At which shear strain between [1-100] and [0001] does the mean nearest-neighbour distance of Co (hcp) come to 2.388 Å, within a tolerance of 0.002 Å? This is established through calculations with LDA using CP2K. Calculations can be performed only at the following settings: 0, +1.5, +3 and +4.5 %.

The first run, at 0 %, gives 2.420 Å.

The search began at the edge of the range of settings, where the computed value proved too high. All remaining candidates lie on a single side, and among them +3 % is examined next, with a result of 2.387 Å.

The target is thereby reached within the tolerance, and the search closes after two runs.

Interpolating between the calculated points, the target of exactly 2.388 Å would be reached at approximately +2.91 %.